### Searching crystals of space group P6/mmm for a target density

Among 14 crystals of space group P6/mmm, one with a density within 0.300 g/cm³ of 3.354 g/cm³ is sought. Calculations with PBE in the unnamed plane-wave code are run for one candidate at a time.

For each candidate, the table gives the mean atomic mass, which is known beforehand.

| candidate | mean atomic mass (u) |
|---|---|
| Ga2PdS3 | 57.0 |
| Zn2CdTe3 | 104.3 |
| MgCdTe3 | 103.9 |
| SbTe2O3 | 70.8 |
| NaH | 12.0 |
| AlClF2 | 25.1 |
| HfBr | 129.2 |
| In2S | 87.2 |
| Ta2Si | 130.0 |
| Cs2Ta | 148.9 |
| Si4N | 25.3 |
| ScI2Cl | 83.6 |
| Hf2TiB2 | 85.3 |
| Mg2ZnSe2S | 50.7 |

Earlier results for crystals of space group P6/mmm show that those with a higher mean atomic mass mostly have a higher density. This guides the choice of candidates. The search begins with AlClF2, which gives 1.867 g/cm³. That is too low, so a crystal with a higher mean atomic mass comes next: Mg2ZnSe2S, with 50.7 u. It gives 2.533 g/cm³. A straight line through the last two results puts the target at a mean atomic mass of about 82.3 u. Of the remaining candidates, ScI2Cl comes nearest (83.6 u), and it gives 3.100 g/cm³. ScI2Cl meets the target with 3.100 g/cm³, close enough to 3.354 g/cm³, after three runs.